**The volume per atom of ZrC (NiAs type) as a function of pressure**

This section follows a search for the pressure at which the volume per atom of ZrC (NiAs type) equals 13.2 Å³ within 0.1 Å³, using PBE in CP2K 2026.2. The calculations can only be run at the following settings: 0, 5, 10 and 15 GPa.

We start at 10 GPa and obtain 12.6 Å³. Our current result is too low. We know from physics that pressure lowers the volume per atom. This points to 5 GPa as the next setting, and the calculation gives 12.9 Å³. A straight line through the last two runs reaches the target at about 0.0 GPa. The nearest setting available is 0 GPa, which gives 13.2 Å³. This agrees with the target within the tolerance, which concludes the search.